At which pressure does the volume per atom of Pb2SeS (P4/mmm) come to 27.675 Å³, within 0.090 Å³? r2SCAN calculations in VASP 6.6.1 were used to find out. The available runs covered 0, 1, 2, 3 and 4 GPa, and nothing in between or beyond.

Run one was done at 0 GPa and gave 28.113 Å³. The last result was too high. The next setting, 2 GPa, was chosen on the side indicated by the fact that pressure lowers the volume per atom. It gave 27.167 Å³. A linear estimate from the last two results put the target at about 0.9 GPa. The run was made at 1 GPa, the closest setting, and gave 27.621 Å³. This was within the tolerance, and the search ended after three runs.